Search over pressure for a given band gap of CsCl (CsCl type)

The question addressed here is at which pressure the band gap of CsCl (CsCl type) comes to 6.650 eV, allowing a deviation of 0.007 eV. Calculations with HSE06@PBE, run in GPAW 26.7.0, are used to answer it. The calculations start from crystal structures that had previously been relaxed with PBEsol. Because runs are possible only at 0, 0.5, 1, 1.5 and 2 GPa, any setting outside this list lies beyond what the data set can address.

The search begins at 2 GPa, where the result is 6.507 eV. The search began at one end of the settings, where the result turned out too low. Only one direction was left open after that, and the following run, at 1.5 GPa, gave 6.542 eV. A straight line through the last two runs reaches the target at about -0.04 GPa. The nearest available setting is 0 GPa, and the run there gives 6.652 eV. The result falls within the tolerance around the target 6.650 eV, which ended the search after three runs.

Each run mentioned in this section appears in the table below, arranged in the order of execution.

```
pressure (GPa)  band gap (eV)
2                       6.507
1.5                     6.542
0                       6.652
```